One of 11 crystals that contain gallium is to be identified whose band gap comes to 1.3 eV, within 0.1 eV. The candidates are calculated in turn with SCAN+rVV10 in VASP. Values of the volume per atom are available for every candidate from prior calculations. They are given in the table.

| candidate | structure | volume per atom (Å³) |
|---|---|---|
| AlGaSe2 | I4/mcm | 23.3 |
| LaGaO3 | R-3c | 11.7 |
| GaAgTe2 | I-42d | 29.9 |
| AlGaBP3 | P3m1 | 17.3 |
| Al5GaP6 | P-4m2 | 20.3 |
| GaSe | P-6m2 | 24.6 |
| AlGa2InO6 | Cm | 10.9 |
| GaCuTeS | Cc | 22.2 |
| GaInSbAs | P3m1 | 28.4 |
| AlGaTlP3 | P3m1 | 22.2 |
| Li4AlGaRh2 | P-4m2 | 12.9 |

For crystals that contain gallium, previous calculations indicate that the band gap is mostly smaller where the volume per atom is larger. The candidates are selected on this basis.

The first candidate is GaAgTe2, whose band gap comes out as 0.5 eV. The result falls short of the target. The next candidate is therefore GaSe, whose volume per atom is smaller at 24.6 Å³. Its result is 1.3 eV. The crystal thus meets the target of 1.3 eV, and no further candidate is examined.